Searching crystals of space group P-3m1 for a target maximum zone-centre phonon frequency without LO shift

Which of 12 crystals of space group P-3m1 has a maximum zone-centre phonon frequency without LO shift of 993.8 cm⁻¹, within 30.0 cm⁻¹? We calculated the maximum zone-centre phonon frequency without LO shift with PBE in VASP 6.6.1, one candidate at a time. For each candidate, the mean nearest-neighbour distance is known from earlier calculations, as shown in the following table.

```
candidate   mean nearest-neighbour distance (Å)
CsTlBr2                                    3.49
MgNb2Pb3O9                                 2.13
Sn3Te2Se                                   3.12
Hg2PbSe2S                                  2.90
Mg2ZnS3                                    2.58
LaYO3                                      2.37
NaLiV2O4                                   2.06
W2MoO9                                     1.91
Au2Ge2Te5                                  2.92
NaLiNb2O4                                  2.17
La2TeS2                                    2.96
NaLiTa2O4                                  2.17
```

For crystals of space group P-3m1, earlier results show that the maximum zone-centre phonon frequency without LO shift is mostly lower where the mean nearest-neighbour distance is larger. The search made use of this.

We began with LaYO3, which gives 527.5 cm⁻¹. To raise the result, we chose W2MoO9, whose mean nearest-neighbour distance is smaller (1.91 Å). This gives 1006.3 cm⁻¹. It is therefore the crystal we were looking for. The search took two runs.